For Ga3InSe3S (P3m1), a mean nearest-neighbour distance of 2.4613 Å is targeted, with a tolerance of 0.0020 Å. The biaxial strain in the (0001) plane is varied, and each setting is calculated with r2SCAN+rVV10 in the unnamed plane-wave code. The available runs cover the settings -2, -1, 0, +1 and +2 %. No other setting can be run.

The search begins at +1 %, which gives 2.4827 Å.

It is known that stretching a crystal usually moves its atoms apart. With the current value too high, this fixes the side on which the next setting lies. The run at -1 % gave 2.4645 Å.

The last step went the right way but not far enough. The next run is at -2 %, further on. It gives 2.4556 Å.

The target of 2.4613 Å lies between the results for -2 % and -1 %. These two settings are neighbours among those available. Neither result lies within the tolerance. The closer of the two is -1 %, with 2.4645 Å. A straight line between the two results reaches the target at about -1.4 %.